The question was at which strain along [100] under uniaxial stress the minimum direct gap of SiGeO4 (Cmmm) reaches 4.998 eV, within 0.010 eV. I answered it with HSE06@PBE calculations in GPAW. The crystal structures were relaxed with PBEsol before these calculations. Keep in mind that the calculations can only be done at -2, -1, 0, +1 and +2 %.

The run at 0 % came first, with 5.047 eV. Since the value was too high and a single run gives no direction, I tried +2 % next and got 4.935 eV. Drawing a straight line through the last two results puts the target near +0.9 %, so I went to the closest setting, +1 %, and got 4.991 eV. That was close enough, so the search ended after three runs.